Search over strain along [100] under uniaxial stress for Nb2WMo2 (I4/mmm). Goal: volume per atom = 16.436 Å³ within 0.020 Å³. Runs: PBE, SIESTA 5.4.2. Runs are available only at -4.5, -3, -1.5 and 0 %.

Initial setting 0 %, result 16.758 Å³. -3 % was chosen next because stretching a crystal usually gives it more volume and the value so far is too high. It gives 16.528 Å³. From a linear fit to the last two runs, target near -4.2 %. Closest setting -4.5 % gives 16.423 Å³. The result is close enough to 16.436 Å³. Search ends.

Run list, in order of execution:

| strain (%) | volume per atom (Å³) |
|---|---|
| 0 | 16.758 |
| -3 | 16.528 |
| -4.5 | 16.423 |